Which of 9 crystals that contain carbon has a cohesive energy of 4.98 eV/atom, within 0.01 eV/atom? We calculate the cohesive energy one candidate at a time with RPA@HF in VASP 6.6.1. The geometries used here come from an earlier relaxation with r2SCAN+rVV10.

The candidates and their mean atomic mass, which is known in advance, are as follows.

| candidate | mean atomic mass (u) |
|---|---|
| CO2 (Pbcn) | 14.7 |
| CS2 (rutile) | 25.4 |
| MgBeC4 (Cmmm) | 13.6 |
| MgC2 (rutile) | 16.1 |
| Mg3BeC8 (Immm) | 14.8 |
| CO2 (rutile) | 14.7 |
| BeC2 (rutile) | 11.0 |
| CO2 (P4_2/mnm) | 14.7 |
| CO2 (Cmce) | 14.7 |

In earlier results for crystals that contain carbon, mean atomic mass and cohesive energy mostly move in opposite directions: a higher mean atomic mass tends to mean a lower cohesive energy.

The search begins with CO2 (Cmce), which gives 5.19 eV/atom. Too high. We move to MgC2, whose mean atomic mass is higher at 16.1 u, and get 4.98 eV/atom. This crystal is the one we were looking for, and the search stops here.